Finding the strain along [110] under uniaxial stress at which Na2Zn2SeC (P4mm) reaches a target density

Calculations with PET-OMat-S in UPET 0.3.1 determine at which strain along [110] under uniaxial stress the density of Na2Zn2SeC (P4mm) reaches 4.034 g/cm³ within 0.006 g/cm³. Calculations are available only at -1.5, 0, +1.5 and +3 %.

The calculation at -1.5 % comes first and gives 4.080 g/cm³. The result is too high. It is known that stretching a crystal usually lowers its density, which points to 0 %. The run at 0 % gives 4.050 g/cm³. A straight line through the last two runs reaches the target at about +0.8 %. The nearest available setting, +1.5 %, gives 4.021 g/cm³. The search ends without a match: 0 % and +1.5 % are adjacent settings whose results bracket 4.034 g/cm³, but both lie outside the tolerance. +1.5 % comes closest, at 4.021 g/cm³, and a straight line between the two results meets the target near +0.8 %.